Searching crystals of space group P4/mmm that contain chlorine for a target maximum zone-centre phonon frequency without LO shift

The aim was to identify which of 10 crystals of space group P4/mmm that contain chlorine had a maximum zone-centre phonon frequency without LO shift of 85.7 cm⁻¹ within 20.0 cm⁻¹. Candidates were calculated one after the other with r2SCAN in the unnamed plane-wave code. The mean atomic mass, already known for every candidate, is listed in the following table.

| candidate | mean atomic mass (u) |
|---|---|
| LaSc2S4Cl | 49.06 |
| BaSrPCl | 72.84 |
| Tl2ICl | 142.78 |
| BaSrSbCl | 95.54 |
| Li6BrClO2 | 18.90 |
| BaSrBiCl | 117.34 |
| LaBi2ClO4 | 82.04 |
| In2ICl | 98.00 |
| K2ICl | 60.14 |
| RbKCl2 | 48.87 |

Earlier results for crystals of space group P4/mmm that contain chlorine showed that those with a higher mean atomic mass mostly had a lower maximum zone-centre phonon frequency without LO shift. This trend guided the choice of candidates.

The first candidate was LaBi2ClO4, with a calculated maximum zone-centre phonon frequency without LO shift of 517.2 cm⁻¹. This result was too high, so a crystal with a higher mean atomic mass was taken next: Tl2ICl, with 142.78 u, gave 70.3 cm⁻¹. The search among crystals ended here, as this candidate matched the target within the tolerance.